Tuning the mean nearest-neighbour distance of W3SeS5 (Cm) by biaxial strain in the (001) plane

We look for the biaxial strain in the (001) plane that brings the mean nearest-neighbour distance of W3SeS5 (Cm) to 2.440 Å, to within 0.001 Å, calculating with GFN1-xTB in tblite. Calculations were possible only at 0, +1, +2 and +3 %.

The first run, at +1 %, gives 2.433 Å. The value so far is too low. Since stretching a crystal usually moves its atoms apart, the next setting should lie on the side that corrects this, so we try +3 %, which gives 2.447 Å.

The straight line through the last two points meets the target at roughly +2.0 %. At +2 %, the closest available setting, the result is 2.440 Å. The result is within the tolerance, so the search is complete after three runs in total.